## Tuning the density of SiGe2SnO8 (Pmmm) through the strain along [010] under uniaxial stress

The aim of this part of the work was to locate the strain along [010] under uniaxial stress for which the density of SiGe2SnO8 (Pmmm) equals 5.876 g/cm³ within a tolerance of 0.008 g/cm³. The calculations were carried out with PBE in VASP. Since runs are possible only at -2, -1, 0, +1 and +2 %, the answer is restricted to these values.

We began at 0 %, where the calculation yields 5.789 g/cm³. It is known that stretching a crystal usually lowers its density. As the current result was too low, this pointed to -1 % as the next setting, and the run there gave 5.830 g/cm³. The straight line defined by the last two results crosses the target at approximately -2.1 %, so the next run was made at -2 %, the nearest available setting. It yields 5.871 g/cm³. This is close enough to the target of 5.876 g/cm³ to fall within the tolerance, which ended the search.